**Searching crystals of two elements for a wanted longitudinal speed of sound**

Which of 9 crystals of two elements has a longitudinal speed of sound of 5.8 km/s, within 0.2 km/s? We calculate the longitudinal speed of sound with PBEsol in the unnamed code, one candidate at a time. We start from the mean atomic mass of each candidate, which the table gives:

| candidate | mean atomic mass (u) |
|---|---|
| ZrCo2 (cubic Laves) | 69.70 |
| PdSe (P4_2/mmc) | 92.70 |
| GdBi (rock salt) | 183.12 |
| HfO2 (Pca2_1) | 70.16 |
| ZrC (rock salt) | 51.62 |
| Mo4C3 (Cmmm) | 59.98 |
| Zr3N (R-3c) | 71.92 |
| Nb2Mo3 (R-3m) | 94.73 |
| Nb5Se4 (I4/m) | 86.71 |

Among crystals of two elements, a higher mean atomic mass mostly goes with a lower longitudinal speed of sound, as earlier results show. The search uses this to choose its candidates.

The first candidate, Mo4C3, gives 8.1 km/s.

The result lies above the target. We therefore turn to PdSe, whose mean atomic mass of 92.70 u is higher, and obtain 3.8 km/s.

A linear estimate from the last two results points to a mean atomic mass near 77.48 u. The closest remaining candidate is Zr3N (71.92 u), which yields 5.9 km/s.

This crystal is therefore the one the search looks for.